Here is how I found the strain along [110] under uniaxial stress at which LaNdCuO4 (I4mm) has a volume per atom of 14.120 Å³, to within 0.008 Å³. All runs were done with MACE-MPA-0 in MACE. The settings open to us are -2.4, -1.6, -0.8 and 0 %, and no other values can be run.

The first run, at 0 %, gave 14.290 Å³. Since the value was too high and stretching a crystal usually gives it more volume, the sensible next step was -1.6 %. It gave 14.177 Å³.

On a straight line through the previous two points the target falls at about -2.41 %. Taking the nearest setting, -2.4 %, gave 14.122 Å³. This run, at -2.4 %, gave 14.122 Å³, which is close enough to 14.120 Å³, and so three runs were enough.